On the share of Ti replaced by Hf at which TiNiSi (half-Heusler) attains a prescribed volume per atom

We seek the share of Ti replaced by Hf at which TiNiSi (half-Heusler) attains a volume per atom of 15.615 Å³, within 0.080 Å³, using MACE-MPA-0 calculations in MACE. Calculations are, however, available only at 0, 25, 50, 75 and 100 %, so the answer must be drawn from these settings alone.

We begin at 50 %, which gives 15.202 Å³. As the value is below the target and the direction is not yet known, a second point is taken at 75 %, giving 15.587 Å³. This agrees with the target of 15.615 Å³ to within the tolerance, and the search ends after two runs.